Calculations with WC in Quantum ESPRESSO 7.5, one candidate at a time, are used to find which of 11 crystals that contain potassium has an effective electron mass of 0.391 mₑ, allowing 0.040 mₑ. The table below gathers the band gap of each candidate, taken from earlier calculations.

```
candidate	band gap (eV)
KI (rock salt)	3.87
K3P (Fm-3m)	0.96
KF (rock salt)	6.25
KSbF6 (Fm-3m)	5.30
KCl (rock salt)	5.15
K2GePbO4 (C2)	2.80
K2BaGeO4 (I-4)	2.87
K3Bi (Fm-3m)	0.32
K3Sb (Fm-3m)	0.88
K2TaNbO6 (Fm-3m)	1.80
KBr (rock salt)	4.37
```

Among crystals that contain potassium, the band gap and the effective electron mass tend to rise together in earlier results, so a larger band gap points to a larger effective electron mass. This helps decide where to look.

To start with, K2BaGeO4 is calculated and gives 0.441 mₑ.

That is too high, so the next candidate should have a smaller band gap: K2GePbO4, with 2.80 eV. It gives 1.374 mₑ.

Contrary to the rule of thumb, K2GePbO4 lands further from the target, a reminder that the band gap does not tell the whole story. The search continues from here. Being too high, the result points towards a smaller band gap, so K3Bi is tried next. Its band gap is 0.32 eV, and it yields 0.053 mₑ.

Joining the last two results with a straight line points to a band gap of about 0.95 eV. Among those still untried, K3P (0.96 eV) is nearest, and its result is 0.160 mₑ.

A straight line through the last two results puts the target at a band gap of about 2.34 eV. Of the crystals left, K2TaNbO6 comes closest with 1.80 eV, and it gives 0.389 mₑ.

The result sits close enough to the target to settle the matter, and the search ends with this crystal after five runs.